Target: an ionisation energy of 4.4 eV, tolerance 0.1 eV, among 13 films that contain yttrium. The calculations use PBE in GPAW and treat one candidate at a time. Earlier calculations give the band gap of each candidate:

| candidate | crystal structure | film | band gap (eV) |
|---|---|---|---|
| Y2Cl3(010) | C2/m | 3.8 Å | 0.168 |
| YN(001) | rock salt | 12.3 Å | 0.245 |
| YScN2(110) | P4/mmm | 7.1 Å | 0.197 |
| YSc4N5(100) | C2/m | 9.4 Å | 0.651 |
| YBiO3(11-20) | P3m1 | 3.8 Å | 3.305 |
| KYS2(11-20) | R-3m | 4.0 Å | 3.038 |
| YAl3N4(010) | Cm | 4.9 Å | 1.525 |
| YScIn2N4(11-20) | – | 7 Å, Y at the surface | 1.170 |
| YCrO3(100) | Pnma | 5.6 Å | 0.591 |
| RbYS2(11-20) | R-3m | 4.1 Å | 2.973 |
| La2LuYO6(11-20) | P3m1 | 7.6 Å | 2.772 |
| Ba2YTaO6(110) | Fm-3m | 9.0 Å | 2.208 |
| YCuTeO(11-20) | P3m1 | 4.0 Å | 1.976 |

For films that contain yttrium, earlier results link a larger band gap to a higher ionisation energy in most cases. The search uses this to pick candidates. The candidate YBiO3(11-20) goes first and gives 5.4 eV. Since the value is too high, we choose YCuTeO(11-20), whose band gap is smaller at 1.976 eV. Its result is 4.4 eV. That is within the tolerance, so this crystal is the one sought. The search stops here.